## Finding the pressure that gives Nb4Pd3P8 (P-4m2) the wanted lattice parameter c

The goal is a lattice parameter c of 17.81 Å for Nb4Pd3P8 (P-4m2), with a tolerance of 0.02 Å, and the setting we vary is the pressure. Each run is a PBE calculation in VASP. We can only run the calculation at a fixed set of settings, namely 0, 3, 6, 9 and 12 GPa.

We start at 0 GPa and get 17.88 Å.

The current value is too high. It is known that pressure usually shortens the lattice parameters. Following that, the next setting is 3 GPa, with a result of 17.76 Å.

The search ends without a match. Settings 0 GPa and 3 GPa are neighbours, and the target of 17.81 Å lies between their results, but neither result is within the tolerance. The closer of the two is 3 GPa, at 17.76 Å. Drawing a straight line between the two results, the target would be reached at about 1.8 GPa.